## In5As3P2 (Imm2): reaching a set band gap by adjusting biaxial strain in the (010) plane

For In5As3P2 (Imm2), I want to know at which biaxial strain in the (010) plane the band gap equals 0.25 eV to within 0.01 eV. I run GPAW with r2SCAN at a series of settings to find out. I can only run calculations at the following settings: -0.75, 0, +0.75 and +1.5 %.

I started at +0.75 %, which gives 0.36 eV.

This is too high. One run does not tell me which direction to go, so I made a second run at -0.75 %, which gives 0.43 eV.

Since the result moved away from the target, I reversed direction to +1.5 %. There the value is 0.25 eV.

That is close enough to the target of 0.25 eV, and the search ends here.